# Crystals of space group C2/m screened for band gap

The task is to find which of 9 crystals of space group C2/m has a band gap of 4.179 eV, within 0.200 eV. The band gap is calculated for one candidate at a time with HSE06 in the unnamed plane-wave code. Values of mean nearest-neighbour distance for each candidate, from earlier calculations, are listed below.

| candidate | mean nearest-neighbour distance (Å) |
|---|---|
| CaAu2Sn2 | 2.84 |
| Ga2O3 | 1.86 |
| Ba2SrCaAg4Bi4 | 3.07 |
| MgNb2O6 | 1.86 |
| Ni3Sn4 | 2.57 |
| MgTa2O6 | 1.88 |
| MgV2O6 | 1.72 |
| Co2As2O7 | 1.75 |
| Pb5SeS4 | 2.98 |

For crystals of space group C2/m, earlier results indicate that a larger mean nearest-neighbour distance mostly goes with a smaller band gap. The next candidate is chosen on this basis. First run: Ni3Sn4, with a band gap of 0.000 eV. The result falls short of the target. The next candidate has a smaller mean nearest-neighbour distance: MgV2O6 (1.72 Å), which gives 4.261 eV. The result matches the target, which identifies this crystal as the one sought and ends the search.